Dependence of the minimum direct gap of AlGa3AsP3 (Cm) on biaxial strain in the (001) plane

At which biaxial strain in the (001) plane does AlGa3AsP3 (Cm) attain a minimum direct gap of 2.145 eV, within 0.020 eV? The question was addressed by a series of HSE06@PBE calculations in GPAW. These calculations start from structures relaxed with a different method, PBE. Of all conceivable settings, runs are possible only at 0, +0.8, +1.6 and +2.4 %.

The first setting tested was 0 %, giving 2.251 eV.

The first run was made at the extreme end of the available settings, and its result was too high. Only settings on one side therefore remain, and +1.6 % was taken next. It gave 2.012 eV.

A linear estimate from the last two results places the target near +0.71 %. The closest available setting is +0.8 %, which gave 2.139 eV.

This lies within the tolerance, and the search was completed.